GeSnF4 (P2_1): the pressure that gives a chosen minimum optical phonon frequency

The minimum optical phonon frequency of GeSnF4 (P2_1) is to be brought to 65.4 cm⁻¹, within 0.8 cm⁻¹, by choosing the pressure. The calculations use the unnamed code with rVV10. Calculations can be done at 0, 1, 2 and 3 GPa and at no other setting.

The search begins at 3 GPa, with a result of 70.8 cm⁻¹.

A value that is too high at the outermost setting leaves a single direction open. The search therefore continues with 1 GPa and obtains 63.1 cm⁻¹.

A straight line through the last two runs reaches the target at about 1.6 GPa. The nearest setting available is 2 GPa, which gives 67.3 cm⁻¹.

No available setting meets the target. The target of 65.4 cm⁻¹ falls between the results of the neighbours 1 GPa and 2 GPa, neither of which is close enough, and the nearer one is 2 GPa at 67.3 cm⁻¹. Linear interpolation places the target at about 1.5 GPa.